Screening crystals with the cubic perovskite structure by lattice parameter a

Which of 8 crystals with the cubic perovskite structure has a lattice parameter a of 3.8013 Å, within 0.0200 Å? We calculate the lattice parameter a with PBEsol+D4 in GPAW 26.7.0, one candidate at a time. The table gives the known mean atomic mass of each candidate.

| candidate | mean atomic mass (u) |
|---|---|
| SrFeO3 | 38.29 |
| PbZrO3 | 69.28 |
| SrNbO3 | 45.70 |
| BaTaO3 | 73.26 |
| HfPbO3 | 86.74 |
| BaPbO3 | 78.51 |
| KAlO3 | 22.82 |
| CsSnI3 | 126.46 |

Earlier results on crystals with the cubic perovskite structure guide the selection. Where the mean atomic mass is higher, the lattice parameter a is mostly larger as well. We start with BaPbO3. Its lattice parameter a comes out as 4.2614 Å. The value is too high. Next comes PbZrO3, with a lower mean atomic mass of 69.28 u, and it gives 4.1192 Å. By a straight line through the last two results, the target lies near a mean atomic mass of 48.65 u. Closest among those left is SrNbO3 with 45.70 u, and it gives 3.9997 Å. The result exceeds the target. We move to a lower mean atomic mass and pick SrFeO3 (38.29 u), which gives 3.7816 Å. This crystal is the one the search looks for, and the search ends after four runs.